Among 8 crystals of space group C2/m, which one reaches a band gap of 0.6 eV, within 0.1 eV? Candidates are calculated one by one with revPBE+D3 in SIESTA. The table below lists the mean nearest-neighbour distance of each candidate, as known from earlier calculations.

```
candidate  mean nearest-neighbour distance (Å)
Na2CO3                                   1.697
Ga2O3                                    1.893
BiI                                      3.120
AlGaO3                                   1.865
Ga4GeO8                                  1.886
Al4GeO8                                  1.814
Al2O3                                    1.795
In4GeO8                                  2.049
```

For crystals of space group C2/m, earlier results suggest that a larger mean nearest-neighbour distance usually comes with a smaller band gap, so the choice follows that trend. A first run on Al4GeO8 yields 3.7 eV. That is too high, so a crystal with a larger mean nearest-neighbour distance comes next: In4GeO8, whose mean nearest-neighbour distance is 2.049 Å. It gives 0.8 eV. With the last result too high, BiI follows (mean nearest-neighbour distance 3.120 Å, which is larger), and it gives 0.7 eV. With that, the search is over, since this crystal meets the target within tolerance.